# Finding the thickness of a film with (010) faces that gives VTlO3 (Pbcm) a chosen electron affinity

For VTlO3 (Pbcm), what thickness of a film with (010) faces gives an electron affinity of 3.762 eV within 0.010 eV? Calculations with AM05, done in SIESTA, will tell us. Keep in mind that a different method, PBEsol, was used to relax the crystal structures before these calculations were done. The available settings are 5.5, 11, 16.4 and 21.9 Å. Any answer therefore has to be one of these values.

At 21.9 Å, the starting point, the calculation yields 4.047 eV. With the starting setting at one extreme and its result too high, the remaining options all lay in one direction. Following that direction, 11 Å was run next and gave 3.906 eV. We moved in the right direction but stopped short of the target. Going on to 5.5 Å gives 3.763 eV. This meets the target: at 5.5 Å, the value is 3.763 eV. The search took three runs.